**Finding the isotropic strain that gives CdS (wurtzite) a target shortest interatomic distance**

The aim here is to find the isotropic strain at which CdS (wurtzite) has a shortest interatomic distance of 2.455 Å, within 0.003 Å, using PBEsol calculations in the unnamed code. Calculations can be carried out only at -3, -2.4, -1.8, -1.2, -0.6 and 0 %, so any answer is restricted to these settings.

A first calculation at -3 % returns 2.445 Å. Because stretching the lattice lengthens the bonds and the current value is too low, the workflow selects -2.4 % as the next setting. It returns 2.461 Å. Neither -3 % nor -2.4 % gives a result within the tolerance, although the target of 2.455 Å lies between their values and no setting exists between them. The best available is -2.4 % with 2.461 Å. By straight-line interpolation, the target would be reached at about -2.62 %.